This study searches among 13 crystals that contain selenium for one with a maximum zone-centre phonon frequency without LO shift of 408.4 cm⁻¹, to within 10.0 cm⁻¹, calculating candidates one by one with SevenNet-0 in SevenNet.

The volume per atom of each candidate is already known from earlier calculations and is listed in the table below.

```
candidate	volume per atom (Å³)
Hg2SeS (Cm)	28.9
TaCdSe2 (P-6m2)	23.9
Zn2HgTe2Se (P3m1)	29.8
NaSbSeO (R3m)	19.7
MgCd4Se2S3 (Cm)	21.5
Sn4Te2SeS (C2/m)	29.4
Ta3NbSe10 (Pmm2)	26.7
SnPb2Te2Se (Imm2)	33.3
Al2Se2S (Cm)	24.7
Mg2SeSO8 (Amm2)	12.1
LaInAg2Se2O2 (P4mm)	19.5
V4AlSe8 (F-43m)	20.9
Y2CuPSe2 (I-4m2)	29.2
```

The search is guided by a trend seen in earlier results for crystals that contain selenium, where a larger volume per atom mostly comes with a lower maximum zone-centre phonon frequency without LO shift.

We begin with Ta3NbSe10, for which the calculation gives 256.7 cm⁻¹. The result lies below the target, so the next choice is TaCdSe2, with a smaller volume per atom of 23.9 Å³. This gives 257.6 cm⁻¹. The value is below the target. The next candidate therefore has a smaller volume per atom: V4AlSe8, at 20.9 Å³, gives 314.6 cm⁻¹. To raise the value toward the target, we move to a smaller volume per atom with LaInAg2Se2O2, whose volume per atom is 19.5 Å³. Its result is 407.8 cm⁻¹. That value is close enough to the target of 408.4 cm⁻¹, so this crystal is the one sought.